Calculations with PBEsol in GPAW are used to answer one question: at which pressure does SrZrCo2O6 (P4/mmm) reach a change in volume per atom of −1.2 %, within 0.2 %? Not every setting can be computed. The runs are limited to 3, 6, 9 and 12 GPa.

A first calculation at 6 GPa gives −2.5 %. This falls short of the target. A single run cannot tell us which way to move, so we add a run at 9 GPa. It gives −3.7 %. The last two runs define a straight line. It meets the target at about 2.8 GPa, so we take the nearest setting, 3 GPa. The result is −1.3 %. This meets the target of −1.2 % within the tolerance. The search took three runs.